One of 10 films with (11-20) faces that contain phosphorus with an ionisation energy of 5.56 eV, within a tolerance of 0.04 eV, is sought. The candidates are calculated in turn with PBE0@PBE, using GPAW 26.7.0. Prior to these calculations, the structures had been relaxed with PBE. Values of the band gap are available from earlier calculations for all candidates and are summarised in the following table.

| candidate | crystal structure | film | band gap (eV) |
|---|---|---|---|
| Al4SbAs2P(11-20) | – | 8 Å, Sb at the surface | 2.2 |
| Al2GaAsP2(11-20) | P3m1 | 3.9 Å | 3.5 |
| AlGa2As2P(11-20) | P3m1 | 8.0 Å | 2.5 |
| AlP(11-20) | wurtzite | 11.7 Å | 3.2 |
| Al5Ga5As6P4(11-20) | – | 10 Å, P at the surface | 2.1 |
| Al3As2P(11-20) | P3m1 | 4.0 Å | 3.5 |
| Li2ZnCdP2(11-20) | R3m | 6.3 Å | 2.2 |
| Al2SbP(11-20) | R3m | 12.4 Å | 1.8 |
| GaInAsP(11-20) | P3m1 | 4.1 Å | 3.3 |
| GaP(11-20) | R-3m | 3.9 Å | 2.1 |

The choice is guided by a trend seen in earlier results for films with (11-20) faces that contain phosphorus: among them, a larger band gap mostly goes with a higher ionisation energy.

A value of 6.56 eV results for Al2GaAsP2(11-20), the first candidate. The value is too high. The next candidate is therefore Al5Ga5As6P4(11-20), whose band gap is smaller, at 2.1 eV, and for which 6.02 eV is obtained. Since the value exceeds the target, a candidate with a smaller band gap is chosen, namely Al2SbP(11-20) (1.8 eV). The calculation yields 5.56 eV. This crystal meets the target of 5.56 eV within the tolerance and is thus the one that was sought. The search required three runs.